For LaRu3Ge2 (P6/mmm), the share of Ge replaced by Si is sought at which the lattice parameter c comes to 3.69 Å, with a tolerance of 0.01 Å. The runs are PET-OMAD-S calculations performed in UPET. Within the present scheme, calculations are possible exclusively at 0, 25, 50, 75 and 100 %.

At 75 %, the first calculation yields 3.64 Å. This is below the target. To establish which way the value changes, a second run is made at 50 %, with the result 3.69 Å. This value meets the target of 3.69 Å within the tolerance, and no further run is needed.